This entry identifies which of 11 point defects in crystals that contain nitrogen has a substitution energy of -1.4 eV, within 0.2 eV. It calculates the substitution energy for one candidate at a time with r2SCAN in the unnamed code. Earlier calculations provide the change in volume per atom of every candidate. The table shows these values.

```
candidate	crystal structure	defect	change in volume (%)
Zn3N2	Ia-3	Cu-doped, cell of 40 atoms	-0.02
YN	rock salt	La-doped, cell of 54 atoms	1.02
WN	WC type	Rh-doped, cell of 36 atoms	0.53
AlGa7N8	Cm	P-doped, cell of 48 atoms	2.68
Ca2NCl	R-3m	Ge-doped, cell of 28 atoms	6.42
TaWN2	Pmm2	C-doped, cell of 24 atoms	0.34
Hf3ZnN	Cmcm	O-doped, cell of 30 atoms	-0.14
Th2BrN2Cl	P2_1/m	Te-doped, cell of 24 atoms	2.46
TaN	WC type	B-doped, cell of 36 atoms	0.89
YNbN2	P6_3/mmc	Zr-doped, cell of 32 atoms	1.01
Ga3AlN4	P3m1	O-doped, cell of 32 atoms	1.23
```

Earlier results for point defects in crystals that contain nitrogen show that those with a larger change in volume per atom mostly have a higher substitution energy. This guides the choice of candidates.

The first candidate is Rh-doped WN. Its substitution energy is -0.3 eV. The value is too high, so O-doped Hf3ZnN, with a smaller change in volume per atom of -0.14 %, comes next and gives -1.3 eV. The crystal therefore fits the target, which ends the search.